The minimum direct gap of SrTiO3 (P6_3/mmc) as a function of biaxial strain in the (0001) plane: work so far

For SrTiO3 (P6_3/mmc), the task is to tune the biaxial strain in the (0001) plane until the minimum direct gap is 1.706 eV, within 0.010 eV. Each setting is calculated with PBEsol in VASP. Only the settings 0, +1.2, +2.4 and +3.6 % are available for runs.

Our first calculation was done at 0 %. It gives 1.793 eV. The first run already used the setting at the end of the range, and its value came out too high. Only settings on one side remain, so the next run used +2.4 %, which gave 1.665 eV. The last two runs define a straight line that crosses the target at about +1.6 %. At +1.2 %, the closest setting we can use, the result is 1.732 eV. Settings +1.2 % and +2.4 % sit next to each other and their results enclose the target of 1.706 eV. Neither is close enough to count. The nearer one is +1.2 %, which gave 1.732 eV. Drawing a straight line between the two results, the target would be met at roughly +1.7 %.